A chosen volume per atom for TaWN2 (Pmm2), reached by varying the biaxial strain in the (001) plane

We look for the biaxial strain in the (001) plane that brings the volume per atom of TaWN2 (Pmm2) to 10.171 Å³ (tolerance 0.020 Å³), calculating with MACE-MPA-0 in MACE. The available settings are -1.5, -0.75, 0, +0.75 and +1.5 %, and no others.

The first run, at 0 %, gives 10.315 Å³.

The value so far is too high. Since stretching a crystal usually gives it more volume, the next setting to try is -1.5 %. It gives 10.176 Å³. This meets the target, and we stop.